Among 11 point defects in crystals that contain carbon, we are looking for one with a substitution energy of 2.24 eV, within 0.20 eV. We compute the substitution energy for one crystal after another, using SevenNet-l3i5 in SevenNet 0.13.0.

From earlier calculations, we already know the change in volume per atom of each candidate:

```
candidate  crystal structure                      defect  change in volume (%)
Hf2InC              P6_3/mmc   O-doped, cell of 32 atoms                  -0.7
C                    diamond   P-doped, cell of 32 atoms                   3.9
Si6GeC                  P3m1  As-doped, cell of 32 atoms                  -0.1
Ta2CN                 Cmc2_1   O-doped, cell of 32 atoms                   0.0
NbC                rock salt  Bi-doped, cell of 32 atoms                   2.1
Hf3TaC4                 R-3m  Cl-doped, cell of 32 atoms                   1.9
Zr6CN3                    R3   B-doped, cell of 30 atoms                   1.3
TaVC2                   R-3m  Ti-doped, cell of 28 atoms                  -0.8
SiC3                    P3m1  As-doped, cell of 36 atoms                   1.0
Ti8C5                   R-3m  Se-doped, cell of 26 atoms                   6.6
TaNbC2                 P-3m1  Cl-doped, cell of 32 atoms                   2.1
```

Among point defects in crystals that contain carbon, earlier results show that a larger change in volume per atom mostly comes with a higher substitution energy. This guides which candidate we try next.

Starting with O-doped Hf2InC, the substitution energy is -2.05 eV. With the value below the target, Bi-doped NbC is tried next for its larger change in volume per atom of 2.1 %. The result is 7.23 eV. A straight line through the last two results puts the target at a change in volume per atom of about 0.6 %. Of the crystals left, As-doped SiC3 comes closest with 1.0 %, and it gives 1.90 eV. The linear estimate from the last two results is a change in volume per atom of about 1.1 %. We take B-doped Zr6CN3 (1.3 %), the closest one left, and get 2.26 eV. This result is close enough to 2.24 eV, which makes it the crystal we were after.